There are 9 candidates, all of them crystals of space group Cm. We want one with an effective electron mass of 0.26 mₑ, accurate to 0.01 mₑ. The calculations use GLLB-SC, run in GPAW. The crystal structures were relaxed beforehand with PBEsol. Before starting, we collect the band gap of each candidate. These results come from earlier calculations and appear in the table below.

```
candidate     band gap (eV)
Ge3TeSeS               0.67
Mg5HgSe5S              3.02
Zn3CdTe4               1.75
Mg4Te3Se               4.10
Mg5HgTe2Se3S           2.60
MgZnSe2                3.31
AlB3N4                 7.24
Sn2P2IBr               0.93
In2SiGeO7              4.89
```

For crystals of space group Cm, earlier results link the band gap to the effective electron mass. A larger band gap mostly comes with a larger effective electron mass. The search follows this trend.

First we take In2SiGeO7. Its effective electron mass is 0.36 mₑ.

The result exceeds the target. The next candidate should have a smaller band gap. We take MgZnSe2, whose band gap is 3.31 eV, and obtain 0.19 mₑ.

We draw a straight line through the last two results. It reaches the target near a band gap of 3.96 eV. The closest candidate left is Mg4Te3Se (4.10 eV), which gives 0.27 mₑ.

This is within the tolerance. So this crystal is the one we were looking for.